## Locating a target electron affinity within films with (11-20) faces

From a set of 8 films with (11-20) faces, a crystal with an electron affinity of 1.689 eV, within 0.030 eV, is to be found by successive TPSS calculations with VASP 6.6.1. Structural relaxation was performed separately, using PBE, before the properties were computed. Values of the band gap from earlier calculations are given below for all candidates.

| candidate | crystal structure | film | band gap (eV) |
|---|---|---|---|
| GaInAs2(11-20) | R3m | 8.4 Å | 1.037 |
| SnC(11-20) | wurtzite | 3.6 Å, H-capped | 3.769 |
| Mg2PCl(11-20) | P3m1 | 7.9 Å | 1.758 |
| Zn2TeSe(11-20) | P3m1 | 8.4 Å | 2.030 |
| LiBiO3(11-20) | R-3c | 5.5 Å | 0.539 |
| ZnTe(11-20) | wurtzite | 8.7 Å | 2.190 |
| MgZnO2(11-20) | P3m1 | 9.9 Å | 2.151 |
| Pb2TeSe(11-20) | R-3m | 9.0 Å | 1.137 |

Among films with (11-20) faces, a smaller electron affinity has mostly been found together with a larger band gap in earlier work. The selection is guided accordingly.

The first candidate, MgZnO2(11-20), yields an electron affinity of 3.590 eV.

Since this result is too high, a crystal with a larger band gap is selected next: SnC(11-20), with 3.769 eV, which gives 1.698 eV.

This result is within the tolerance, so this crystal was identified as the one sought.